Using LDA in GPAW 26.7.0, we search for the biaxial strain in the (001) plane at which the Fermi velocity of InAg (C2/m) equals 12.23 ×10⁵ m/s to within 0.01 ×10⁵ m/s. The crystal structures used here had been relaxed beforehand with r2SCAN. In answering this, we are restricted to the settings at which a run can be made, namely -3.6, -2.4, -1.2 and 0 %.

We begin at 0 %, where the calculation yields 12.07 ×10⁵ m/s. A value that is too low at an end of the range tells us which way to go, since settings exist on one side only. The next step is -1.2 %, and this run gives 12.22 ×10⁵ m/s. Since this is within the tolerance of the target, the search ends at this point.